### Finding the strain along [010] under uniaxial stress that gives Ta2AsP (Imm2) the right density

This search looks for the strain along [010] under uniaxial stress that brings the density of Ta2AsP (Imm2) to 11.52 g/cm³, to within 0.01 g/cm³, using PBE in CP2K. Runs are available at 0, +1.5, +3 and +4.5 % and at no other settings.

Starting at 0 %, the calculation returns 11.63 g/cm³. So far the result is too high. Physics offers a guide here: stretching a crystal usually lowers its density. Following that hint, the next run uses +1.5 % and yields 11.58 g/cm³.

On a linear estimate, the target lies at about +3.3 %. The nearest setting that can be used is +3 %, and it gives 11.53 g/cm³. That is within the tolerance, so the search ends there, after three runs.